The following question is considered: which of 11 crystals that contain copper has a volume per atom of 21.002 Å³, within 0.500 Å³? The volume per atom is obtained with vdW-DF3-opt2 in Quantum ESPRESSO 7.5, one candidate after another.

Values of the mean atomic mass, known beforehand for every candidate, are collected in the following table.

```
candidate   structure  mean atomic mass (u)
SrCu2O2      I4_1/amd                    49
Co2CuPtO4        P2/m                    55
Zn2AlCu5       I4/mmm                    59
Cu2HgSnS4       I-42m                    72
In2CuAsTe2      I-4m2                   104
CdCu2SnS4       I-42m                    61
BaCu2O2      I4_1/amd                    59
CuGeAsTe          R3m                    85
AlCd2Cu5       I4/mmm                    71
InCuPd2        P4/mmm                    98
Cu2ZnSnS4       I-42m                    55
```

The selection makes use of the observation, from earlier results for crystals that contain copper, that a higher mean atomic mass is mostly accompanied by a larger volume per atom. The calculation is first performed for Cu2ZnSnS4, yielding a volume per atom of 19.932 Å³. Since the value falls short of the target, a candidate with a higher mean atomic mass is chosen, namely Zn2AlCu5 (59 u). The calculation yields 12.291 Å³. For Zn2AlCu5, the result departs from the target instead of approaching it. The mean atomic mass therefore cannot be the sole guide, and the search goes on. To raise the result, a crystal with a higher mean atomic mass is required, and CuGeAsTe, with 85 u, is selected. It gives 24.976 Å³. If the last two results are joined by a straight line, the target corresponds to a mean atomic mass of about 77 u. Among the remaining crystals, Cu2HgSnS4, at 72 u, lies nearest. It yields 21.457 Å³. Since this value lies within the tolerance, the crystal is identified as the one that was sought, four runs having been made in all.